To settle which share of Hf replaced by Y yields a lattice parameter a of 5.3058 Å for HfO2 (Pca2_1), within 0.0040 Å, a series of MACE-MPA-0 calculations was run in MACE 0.3.16. Runs are available at 0, 6.25, 12.5 and 25 % and at no other settings.

At 6.25 %, the opening run comes out at 5.2797 Å. The result lies below the target. To find out which way to go, a second run is made at 0 %, and it gives 5.2493 Å. A linear estimate from the last two runs points to roughly 11.6 %, so the next run uses the nearest available setting, 12.5 %, and yields 5.3078 Å. This result is close enough to the target of 5.3058 Å, and the search stops.